## Search among films that contain titanium for a target density of states near the Fermi level

Target: a density of states near the Fermi level of 1.37 states/eV per atom, within 0.04 states/eV per atom. Candidates: 10 films that contain titanium. Each is calculated in turn with PBEsol in VASP.

The following table gives the mean nearest-neighbour distance of the candidates. These values come from earlier calculations.

```
candidate        crystal structure                     film  mean nearest-neighbour distance (Å)
TiTaCN(11-20)                  R3m                    7.7 Å                               2.0688
Ti3Cr2N5(11-20)                  –   7 Å, Cr at the surface                               1.9830
TiCuRu(001)                      –   9 Å, Ru at the surface                               2.4875
Ti2Mo2CN3(100)                Imm2                    5.7 Å                               2.0150
TiWSi4(010)                   Amm2                    8.4 Å                               2.5241
TiNiSi2(001)                     –  10 Å, Ti at the surface                               2.3515
Ti2C(001)                    Fd-3m                    6.4 Å                               2.0625
TiCoO3(0001)                   R-3                    9.2 Å                               1.8785
TiCo(110)                CsCl type                   12.5 Å                               2.4795
Ti3Pb(0001)               P6_3/mmc                    4.7 Å                               2.7393
```

Earlier results for films that contain titanium show a trend. Those with a larger mean nearest-neighbour distance mostly have a higher density of states near the Fermi level. This guides the choice of candidates.

The search starts with Ti3Cr2N5(11-20). The calculated density of states near the Fermi level is 0.48 states/eV per atom.

Since the value is too low, TiWSi4(010) follows. Its mean nearest-neighbour distance of 2.5241 Å is larger. The calculation gives 0.61 states/eV per atom.

The result falls short. The search moves to a larger mean nearest-neighbour distance. The candidate is Ti3Pb(0001), at 2.7393 Å. The result is 1.98 states/eV per atom.

Outcome: no crystal found. Range expected for the mean nearest-neighbour distance: 2.5241 Å to 2.7393 Å. This range follows from the results so far and the search rule. No untried candidate lies within it. Closest result: 1.98 states/eV per atom, obtained for Ti3Pb(0001). Runs made in total: three runs.